Using the unnamed code and r2SCAN+SOC, a series of runs was performed on WSiO5 (I4mm) to locate the pressure at which its minimum direct gap equals 1.992 eV within 0.005 eV. The geometries were taken from an earlier relaxation performed with PBE. Calculations are available only at 0, 1.5, 3 and 6 GPa.

A first calculation at 3 GPa gives a value of 2.029 eV. A second run at 0 GPa is needed to find the direction, since the value so far is too high. It returns 1.981 eV. The target lies between the results at 0 GPa and 3 GPa, so the next run is at 1.5 GPa, which gives 2.005 eV. Neither 0 GPa nor 1.5 GPa, the two neighbouring settings whose results enclose 1.992 eV, comes within the tolerance. The nearer result belongs to 0 GPa and amounts to 1.981 eV. A linear estimate between the two points gives about 0.7 GPa for the target.